At which strain along [001] under uniaxial stress does the uniaxial stress of SrO (rock salt) reach -1.8 GPa, within 0.3 GPa? I answer this with PBEsol calculations in Quantum ESPRESSO 7.5. You can choose among -2, -1, +1 and +2 %, since these are the settings at which runs can be done.

I start at +2 % and get 2.9 GPa.

With the value too high, I look at what we know: more stretching needs more tensile stress. This points me to -1 %, and that run gives -1.7 GPa. This is within the tolerance of the target, so I stop here after two runs.